Target band gap search across crystals of three elements

We search 10 crystals of three elements for one with a band gap of 0.472 eV, give or take 0.080 eV, running PBE in GPAW for one candidate at a time. We take structures that were relaxed beforehand with PBEsol, not with the method of these calculations.

We already have the mean atomic mass of each candidate, listed here:

| candidate | structure | mean atomic mass (u) |
|---|---|---|
| HfTi3Si4 | Pmmm | 54.30 |
| FeCu5Se6 | P3m1 | 70.62 |
| TiNbCo4 | F-43m | 62.75 |
| InFe3O6 | R3 | 37.83 |
| Cd4Te3Se | P3m1 | 113.93 |
| MgZn3O4 | P3m1 | 35.56 |
| SnPb3Te4 | P4/mmm | 156.34 |
| ScAlN2 | Pmmn | 24.99 |
| NaInS2 | R-3m | 50.48 |
| Ti2GeO6 | C222 | 29.37 |

For crystals of three elements, earlier results link a higher mean atomic mass to a smaller band gap in most cases. That guides which candidate comes next.

1. Starting candidate NaInS2. Result: 1.890 eV.
2. We need a lower value and turn to Cd4Te3Se, with a higher mean atomic mass of 113.93 u. It returns 0.427 eV.

This is the crystal we want, and the search ends.